This page records a search for the biaxial strain in the (110) plane that brings the in-plane stress of AlRu (CsCl type) to 6.3 GPa (tolerance 0.6 GPa), using r2SCAN in VASP 6.6.1. The only settings available for runs are -1.5, -0.75, +0.75 and +1.5 %.

The first run, at -0.75 %, gives -3.3 GPa. The result so far is too low. Since more stretching needs more tensile stress, I moved to +0.75 %, which gives 3.1 GPa. The linear estimate from the last two points is about +1.50 %. I ran the closest available setting, +1.5 %, and got 6.0 GPa. This meets the target of 6.3 GPa within the tolerance, and I stopped after three runs.